We look for the biaxial strain in the (001) plane at which CuPb2TeO6 (I4/m) has a volume per atom of 13.164 Å³, within 0.009 Å³, using SevenNet-l3i5 calculations in SevenNet 0.13.0. Calculations are available only at the following settings: -1, 0, +1 and +2 %.

Starting at +1 %, the run gives 13.310 Å³. The value so far is too high. Since stretching a crystal usually gives it more volume, the next run moves to 0 %, which gives 13.244 Å³. Drawing a straight line through the last two results puts the target near -1.2 %. At the nearest setting, -1 %, the result is 13.165 Å³. Here the result meets the tolerance, and the search ends.